Goal: an onset of strong absorption of 4.629 eV, within 0.100 eV, among 10 crystals that contain scandium. Method: PBEsol in VASP, applied to one candidate after another. For each candidate, earlier calculations provide the minimum direct gap. These values are collected below.

| candidate | minimum direct gap (eV) |
|---|---|
| LuScC3N6 (Cm) | 2.245 |
| Sc2Ge2O7 (C2/m) | 4.399 |
| ScInAg2S4 (P2/m) | 1.323 |
| Sc2TaNbO8 (P2) | 3.694 |
| Sc2CuAgS4 (I-4) | 1.586 |
| La2ScAlO6 (R-3) | 4.429 |
| Sc2In2P3F3 (C2) | 0.446 |
| ScCuS2 (P-4m2) | 1.766 |
| ScCuS2 (I-42d) | 1.334 |
| Sc3GaN4 (P-43m) | 1.947 |

Earlier results for crystals that contain scandium show a trend. Those with a larger minimum direct gap mostly have a higher onset of strong absorption. We use this to guide the choice. First candidate: ScCuS2 (I-42d), with an onset of strong absorption of 1.918 eV. The last result is too low. So the next candidate has a larger minimum direct gap: La2ScAlO6, at 4.429 eV. It gives 4.698 eV. This is the crystal we wanted. No further candidates are needed.